In this section, the strain along [0001] under uniaxial stress was sought at which the volume per atom of Sr3ReH7 (P6_3/mmc) reached 14.86 Å³ to within 0.02 Å³. The runs were made with PBEsol in GPAW 26.7.0. No settings other than -3, -1.5, 0, +1.5 and +3 % could be used for the runs.

The first run, at 0 %, gave 14.96 Å³. Because stretching a crystal usually gives it more volume, and the value up to this point was too high, -3 % was taken as the next setting. It yielded 14.77 Å³.

A straight line through the last two runs reached the target at about -1.6 %. The nearest available setting was -1.5 %, which gave 14.86 Å³. This lay within the tolerance of the target, and the search ended there after three runs.